Using GPAW at the PBE level, we search for the biaxial strain in the (11-20) plane at which the minimum direct gap of Zn6Hg2SeS7 (P3m1) equals 0.800 eV within 0.004 eV. Runs could be performed exclusively at -2, -1, 0, +1 and +2 %, and no intermediate settings were considered.

At +1 %, the first result is 0.697 eV. This value is too low, and since a single run does not indicate the direction of change, a second run is made at 0 %. It gives 0.787 eV.

The change was in the correct direction yet insufficient. Continuing to -2 % yields 0.824 eV. The straight line through the preceding two runs meets the target at roughly -0.7 %. At the nearest available setting, -1 %, the result is 0.807 eV. No available setting meets the target of 0.800 eV within the tolerance. The adjacent settings -1 % and 0 % bracket it, and the nearer result is that of -1 %, namely 0.807 eV. A straight line between the two results would reach the target near -0.7 %.